This search asks which of 12 films with (100) faces reaches a density of states near the Fermi level of 0.73 states/eV per atom, within 0.02 states/eV per atom. The density of states near the Fermi level is computed for a single candidate at each step, with r2SCAN+rVV10 in the unnamed code.

From earlier calculations we already know the mean nearest-neighbour distance of each candidate:

| candidate | crystal structure | film | mean nearest-neighbour distance (Å) |
|---|---|---|---|
| RuWN(100) | P4/nmm | 7.0 Å | 2.1791 |
| IrO2(100) | rutile | 6.8 Å | 1.9412 |
| Ru3W3S2O10(100) | – | 10 Å, S at the surface | 1.9690 |
| ZrNi2Si2(100) | I4/mmm | 9.3 Å | 2.3393 |
| CoNi2Si6(100) | Immm | 7.6 Å | 2.3001 |
| NiPdSi2(100) | Pmn2_1 | 5.1 Å | 2.2762 |
| CoAuSi2(100) | Pmn2_1 | 3.5 Å | 2.2137 |
| YRh2Ge2(100) | I4/mmm | 4.1 Å | 2.4711 |
| NiSi(100) | Pmmn | 8.8 Å | 2.2897 |
| Ba2CuO3(100) | Immm | 7.5 Å | 2.1118 |
| Al6Co(100) | – | 9 Å, Al at the surface | 2.4484 |
| Nb2Ni(100) | I4/mcm | 12.3 Å | 2.5355 |

Among films with (100) faces, a larger mean nearest-neighbour distance has mostly gone with a higher density of states near the Fermi level in earlier results, which helps us decide what to try.

The first candidate is Ba2CuO3(100), with a density of states near the Fermi level of 0.24 states/eV per atom. The value falls short, so we look for a larger mean nearest-neighbour distance. Al6Co(100) has 2.4484 Å and gives 0.40 states/eV per atom. We need to go up, so we try a larger mean nearest-neighbour distance: Nb2Ni(100) at 2.5355 Å, which gives 1.09 states/eV per atom. From a straight line through the last two points, the target should sit at a mean nearest-neighbour distance of about 2.4901 Å. YRh2Ge2(100), at 2.4711 Å, is the closest one left and gives 0.74 states/eV per atom. This crystal is the one we were looking for, and the search stops here.